Using r2SCAN in VASP 6.6.1, the density of CaPd2 (cubic Laves) is calculated at several values of the pressure until it comes to 7.727 g/cm³, within 0.020 g/cm³. Only the following settings can be run: 0, 1.5, 3, 4.5 and 6 GPa.

At 0 GPa the result is 7.416 g/cm³. The value so far is too low. Since pressure raises the density, the next setting should lie on the side that corrects this, so the next run uses 1.5 GPa. It gives 7.519 g/cm³. A straight line through the last two runs reaches the target at about 4.5 GPa. The nearest available setting is 4.5 GPa, which gives 7.713 g/cm³. Since this lies within the tolerance, the setting is accepted and the search ends.